## Search across crystals of three elements for a given effective electron mass

Among 11 crystals of three elements, we look for one whose effective electron mass lies within 0.02 mₑ of 0.11 mₑ. The calculations use GPAW 26.7.0 at the r2SCAN level, one candidate at a time. The crystal structures were relaxed beforehand with PBEsol. Earlier calculations give the following values of minimum direct gap for the candidates.

```
candidate         structure  minimum direct gap (eV)
Ga2InP3                  Cm                     1.51
Cs2HgS2                Pbam                     2.71
NaGaTe2               I-42d                     2.01
In2HgTe4                I-4                     0.97
Cs2PdI6              I4/mmm                     0.72
BaNaAs                P-6m2                     0.46
SrZrO3     cubic perovskite                     4.24
RbLiSe               P4/nmm                     3.15
AlInS3             P6_3/mmc                     1.83
ZrSnO4                 Cmmm                     2.86
CaCrO4             I4_1/amd                     2.53
```

Earlier results for crystals of three elements show that those with a larger minimum direct gap mostly have a larger effective electron mass, and this guides the choice of the next candidate. For the first candidate, AlInS3, the result is 0.19 mₑ. As the value exceeds the target, a crystal with a smaller minimum direct gap is chosen next. This is Ga2InP3, at 1.51 eV, and the result is 0.22 mₑ. This goes against expectation: Ga2InP3 brings the value further from the target, so factors other than the minimum direct gap play a part. The search proceeds. Since the value is too high, In2HgTe4 is tried next because of its smaller minimum direct gap of 0.97 eV. Its result is 0.10 mₑ. This crystal meets the target of 0.11 mₑ, which concludes the search after three runs.